### Adjusting pressure to reach a given minimum direct gap in ScInN2 (R-3m)

This search finds the pressure for which ScInN2 (R-3m) reaches a minimum direct gap of 2.52 eV, with a tolerance of 0.02 eV. Runs use PBEsol in SIESTA. Only the following settings are available for runs: 0, 2, 4, 6 and 8 GPa.

The first run, at 8 GPa, gives 2.75 eV. The first run already used a setting at the end of the range, and its value came out too high. That leaves only the settings on one side of it, so the next run uses 4 GPa. It gives 2.60 eV.

A linear estimate from the last two runs puts the target at about 1.9 GPa. The run at 2 GPa, the closest setting, gives 2.52 eV. That meets the target within the tolerance. The search stops here after three runs.